Finding the strain along [100] under uniaxial stress at which BaZnSO (Cmcm) reaches a target minimum direct gap

The goal is a minimum direct gap of 3.02 eV for BaZnSO (Cmcm), within 0.01 eV, by adjusting the strain along [100] under uniaxial stress. The runs below were done with r2SCAN in the unnamed plane-wave code. Runs can be set up at -3, -2, -1 and 0 %, but not at any setting other than these.

Starting at -2 %, the calculation gives 3.07 eV. Too high so far. To see which way the value moves, a second run at 0 % is needed, and it gives 2.97 eV.

The linear estimate from the last two runs is about -1.0 %. The nearest setting I can use is -1 %, and it gives 3.02 eV. That falls within the tolerance around the target, which ends the search.

The full list of runs, in the order they were carried out, is below.

| strain (%) | minimum direct gap (eV) |
|---|---|
| -2 | 3.07 |
| 0 | 2.97 |
| -1 | 3.02 |